The aim here is to find the biaxial strain in the (100) plane at which NbAs (I4_1md) has a strain normal to the plane of -1.072 %, within 0.200 %. The calculations use r2SCAN in the unnamed plane-wave code. Keep in mind that results exist only at -2.4, -1.2, +1.2 and +2.4 %.

The first run, at -1.2 %, gives 1.082 %. The value so far is too high. Since a crystal that is stretched in a plane usually gets thinner across it, the next setting to try is +1.2 %, which gives -1.094 %. That result is within the tolerance, which ends the search.